At which share of Ge replaced by Si does the band gap of GeSnO4 (Cmmm) reach 0.974 eV? We allow a tolerance of 0.060 eV and find the answer with PBEsol calculations in VASP. It helps to know from the start that runs are possible only at 0, 25, 50, 75 and 100 % and at no setting in between.

We begin at 100 %. This first run gives 2.108 eV. With 50 %, the next run gives 1.425 eV. We chose this setting because the first run, made at one end of the range, gave a value that was too high, which leaves only the settings on one side. If we draw a straight line through the last two results, it meets the target at roughly 17 %. We take the closest available setting, 25 %, and get 1.188 eV. A straight line through the last two runs reaches the target at about 2 %. The nearest setting available is 0 %, and it gives 0.956 eV. So the answer is 0 %, where the value is 0.956 eV. We reached the target of 0.974 eV in four runs.